# A target electron affinity among sheets that contain oxygen

The question is which of 11 sheets that contain oxygen has an electron affinity of 5.038 eV, within 0.100 eV. We calculate the electron affinity one candidate at a time, with HSE06@PBE in GPAW. The geometry of each crystal comes from an earlier relaxation with r2SCAN+D3(BJ). Before choosing, we list the band gap of each candidate, which earlier calculations have already provided.

| candidate | form | band gap (eV) |
|---|---|---|
| ZnCdH4O4 | single layer | 3.97 |
| SbAsO4 | 2 layers | 4.80 |
| SnO2 | single layer | 4.42 |
| BiBrO | 2 layers | 3.15 |
| Bi2BrClO2 | 2 layers | 3.33 |
| PtO2 | 2 layers | 3.05 |
| MgCdH4O4 | 2 layers | 4.10 |
| AlHO2 | 4 layers | 6.07 |
| LaIO | single layer | 5.38 |
| CdMoTeO6 | 2 layers | 4.57 |
| LuBiS2O | 2 layers | 0.92 |

We are guided by earlier results for sheets that contain oxygen, in which those with a larger band gap mostly show a smaller electron affinity.

For Bi2BrClO2, the first candidate, the electron affinity is 4.552 eV. Since the value is too low, we pick a candidate with a smaller band gap. That is BiBrO, at 3.15 eV, which yields 4.613 eV. The value falls short, so we go to PtO2, whose band gap of 3.05 eV is smaller. We obtain 5.001 eV. With this crystal the target of 5.038 eV is met, and the search ends after three runs.